### A target elastic constant C12 among crystals of four elements

One candidate at a time, PET-OMat-S runs in UPET 0.3.1 look for a crystal among 10 crystals of four elements with an elastic constant C12 of 61 GPa, within 4 GPa.

The table lists the volume per atom of each candidate, as known from earlier calculations.

| candidate | volume per atom (Å³) |
|---|---|
| GaCo2NiN (P4/mmm) | 10.597 |
| Al4CoNiCu2 (P4/mmm) | 12.503 |
| La4CdS6O (P6_3mc) | 22.811 |
| Sr2VSbO6 (Fm-3m) | 13.035 |
| AlGa6As4P3 (R3m) | 22.476 |
| MnFeCo2Ni4 (P-4m2) | 11.105 |
| BaSrRu2O6 (Fm-3m) | 12.919 |
| Li2CrCoP2 (P-4m2) | 13.851 |
| ScTiInC (P-6m2) | 16.813 |
| Sc2CuSiN4 (P-6m2) | 11.802 |

Earlier results for crystals of four elements show that a larger volume per atom mostly goes with a lower elastic constant C12, which guides the choice.

Sr2VSbO6 comes first. Its elastic constant C12 is 120 GPa.

This is too high. The next candidate should have a larger volume per atom. ScTiInC, at 16.813 Å³, gives 68 GPa.

To come down, the next choice is AlGa6As4P3, whose volume per atom of 22.476 Å³ is larger. It gives 38 GPa.

Outcome: none. By the search rule and the results so far, the volume per atom should lie between 16.813 Å³ and 22.476 Å³. No remaining candidate has a volume per atom in that interval. The nearest value came from ScTiInC (68 GPa).